**Finding the thickness of a film with (11-20) faces for a set surface energy in MgSiN2 (P3m1)**

This entry finds the thickness of a film with (11-20) faces at which the surface energy of MgSiN2 (P3m1) reaches 1.04 J/m², within 0.01 J/m². Calculations with PBEsol in VASP supply each value. Only the settings 6.2, 7.7, 9.3 and 10.8 Å are available for this search.

The first run, at 10.8 Å, gives 0.91 J/m². The first result, from a setting at the end of the range, lies below the target. The remaining settings all lie on one side, and the search picks 7.7 Å from them. This run returns 1.04 J/m². This lies within the tolerance, so the search stops here.